Our target is a minimum direct gap of 2.30 eV, within 0.10 eV, among 15 crystals that contain silicon. Candidates are calculated one at a time with LDA in ABINIT. We used structures that had previously been relaxed with PBE. For guidance we list the known mean atomic mass of each candidate:

| candidate | mean atomic mass (u) |
|---|---|
| Si3N4 (I-43d) | 20.0 |
| Si3SnO8 (C2) | 27.6 |
| Si5SnC6 (P31m) | 27.6 |
| SiPbC2 (P6_3mc) | 64.8 |
| Zr2HfSiO8 (P-4m2) | 43.1 |
| SiC7 (P-43m) | 14.0 |
| SiC (P3m1) | 20.0 |
| SiGeO4 (F-43m) | 27.5 |
| Si5GeN8 (Pm) | 23.2 |
| SiSnC2 (P6_3mc) | 42.7 |
| SiO2 (I4_1/amd) | 20.0 |
| Si3N4 (P6_3/m) | 20.0 |
| TiSiC2 (P3m1) | 25.0 |
| Cs2Li2SiO4 (P-1) | 41.3 |
| SiGeN2O (Cm) | 28.9 |

Among crystals that contain silicon, a higher mean atomic mass has mostly gone together with a smaller minimum direct gap in earlier results. This trend guides which candidate we try next.

Calculating SiC7 first, we find a minimum direct gap of 2.85 eV. This is too high, so we turn to a crystal with a higher mean atomic mass: Si3N4 (I-43d), whose mean atomic mass is 20.0 u. It gives 4.09 eV. Contrary to the rule of thumb, Si3N4 (I-43d) takes us further from the target. The mean atomic mass evidently does not decide everything, and the search goes on. Since the value is too high, the next candidate should have a higher mean atomic mass. We chose Cs2Li2SiO4, with 41.3 u, and found 3.72 eV. To bring the result down, we pick a crystal with a higher mean atomic mass, namely Zr2HfSiO8 (43.1 u), and obtain 1.61 eV. Being below the target, this calls for a candidate with a lower mean atomic mass. SiSnC2, at 42.7 u, gives 2.33 eV. The result falls within the tolerance, so this is the crystal the search was after.